### Finding the biaxial strain in the (001) plane that gives SrNbO3 (cubic perovskite) the wanted density

To find out at which biaxial strain in the (001) plane the density of SrNbO3 (cubic perovskite) equals 5.577 g/cm³ within 0.020 g/cm³, a series of PBE runs was made in VASP 6.6.1. We only have calculations at -2.4, -1.2, 0, +1.2 and +2.4 %, so those are the settings to choose from.

The search begins at 0 %, with a result of 5.663 g/cm³. So far the result is too high. We know that stretching a crystal usually lowers its density, so the search moves to +1.2 %. That run gives 5.570 g/cm³. This lands within the tolerance around the target of 5.577 g/cm³, so no further runs are needed.